**Candidate search for a given surface energy among films that contain palladium**

Which of 11 films that contain palladium has a surface energy of 1.884 J/m², within 0.030 J/m²? The surface energy is calculated with EAM in LAMMPS for one candidate at a time. Previously calculated mean nearest-neighbour distances of the candidates are as follows.

| candidate | crystal structure | film | mean nearest-neighbour distance (Å) |
|---|---|---|---|
| FeNi2Pd2Pt(100) | C2 | 8.7 Å | 2.549 |
| Ag3Pd(100) | I4/mmm | 10.3 Å | 2.794 |
| Ni4Pd(100) | C2/m | 3.6 Å | 2.455 |
| CoNi3Pd2(010) | Amm2 | 7.5 Å | 2.497 |
| Pd2Pt(001) | I4/mmm | 5.9 Å | 2.733 |
| Cu3Pd2(10-11) | R-3m | 4.7 Å | 2.473 |
| TiAgPd2(100) | Pmmn | 9.2 Å | 2.775 |
| FeNiPd(010) | Imm2 | 7.0 Å | 2.540 |
| FePd(11-20) | R-3m | 6.8 Å | 2.579 |
| Au4Pd(001) | C2/m | 12.0 Å | 2.761 |
| FeNi4Pd2(100) | C2/m | 8.5 Å | 2.505 |

For films that contain palladium, earlier results indicate that surface energies mostly fall as mean nearest-neighbour distances rise. Candidates are chosen accordingly.

Starting with FePd(11-20), the calculation gives 1.818 J/m². That is too low. Next comes a crystal with a smaller mean nearest-neighbour distance: FeNi2Pd2Pt(100), at 2.549 Å. It gives 1.752 J/m². For FeNi2Pd2Pt(100) the result moved the wrong way. This shows that mean nearest-neighbour distance alone does not determine the outcome. The search continues. Since the value is too low, the search moves to a smaller mean nearest-neighbour distance. For CoNi3Pd2(010), with 2.497 Å, 1.718 J/m² is obtained. The value for CoNi3Pd2(010) departs from the target, against expectation from mean nearest-neighbour distance. Other factors matter. The search continues. With the value below the target, Ni4Pd(100) is chosen for its smaller mean nearest-neighbour distance of 2.455 Å. Its result is 1.902 J/m². This crystal is the one sought. Search complete.